Data on Zn2SiSnO6 (R3): share of Zn replaced by Mg and the resulting density

The question is which share of Zn replaced by Mg gives Zn2SiSnO6 (R3) a density of 6.0 g/cm³, within 0.1 g/cm³. It is answered by calculations with MACE-MPA-0+D3(BJ), carried out in MACE. Calculations are available only at the following settings: 0, 25, 50, 75 and 100 %.

A first calculation at 75 % gives 5.1 g/cm³.

This is too low, and one run does not show which way to move, so a second run is made at 100 %. It gives 4.8 g/cm³.

This is further from the target than before, so 50 %, in the opposite direction, is tried next. It gives 5.4 g/cm³.

A straight line through the last two runs reaches the target at about 0 %. The nearest available setting is 0 %, which gives 6.0 g/cm³.

This value is acceptable, being within the tolerance, and the search concludes with four runs in all.